I looked for the strain along [111] under uniaxial stress at which IrSb3 (Im-3) has a mean nearest-neighbour distance of 2.6207 Å, within 0.0008 Å. The runs used MACE-MPA-0+D3(BJ) in MACE. We can only run it at -1.6, -0.8, 0, +0.8 and +1.6 %.

The starting point was 0 %, which gave 2.6268 Å.
We are too high at this point. It is known that stretching a crystal usually moves its atoms apart. That points to -1.6 %, which gives 2.6181 Å.
Drawing a straight line through the last two points gives about -1.12 %. The closest I could run was -0.8 %, which gave 2.6223 Å.
Between -1.6 % and -0.8 % there is no other setting. The target of 2.6207 Å is between their results, yet neither is within the tolerance. So I stop here. The closest is -0.8 %, at 2.6223 Å. Interpolating gives about -1.10 %.